**Crystals of space group R3 screened by band gap**

The question was which of 10 crystals of space group R3 had a band gap of 5.32 eV, within 0.20 eV. It was answered by PBE0 calculations in VASP 6.6.1, one candidate after another. The structures used here had first been relaxed with r2SCAN.

The mean atomic mass of every candidate was already known and is listed below.

```
candidate,mean atomic mass (u)
Li7VO6,14.0
Lu3GaO6,69.1
Ga7As6P,69.2
Li7SbO6,19.0
Hg6Se5S,135.9
In7As6P,91.7
Al3In3WO12,42.2
ScIn3O6,48.5
Al7As6P,47.8
ScGa2InO6,39.5
```

Among crystals of space group R3, a higher mean atomic mass mostly went with a smaller band gap in earlier results, and the search made use of this.

In7As6P was taken as the first candidate. Its band gap was 1.19 eV. The value fell short of the target, so the search moved to a lower mean atomic mass, taking Li7SbO6 (19.0 u). It gave 6.41 eV. A linear estimate from the last two results placed the target near a mean atomic mass of 34.2 u. The closest remaining candidate was ScGa2InO6, at 39.5 u, which gave 5.21 eV. With this, the crystal matching 5.32 eV had been found, after three runs.